The aim of this part was to find the biaxial strain in the (001) plane at which the volume per atom of Al2AsP (P-4m2) reached 21.113 Å³, within 0.050 Å³. To answer this, calculations were run with PET-MAD-S 1.6 in UPET. The only settings at which runs could be carried out were -2.4, -1.2, 0, +1.2 and +2.4 %.

A first run was made at 0 %. It gave 21.703 Å³.

At this point the value was too high. From physics, stretching a crystal usually gives it more volume. Following this, -2.4 % was run next and gave 21.140 Å³. This result was close enough to the target of 21.113 Å³, and the search was stopped after two runs.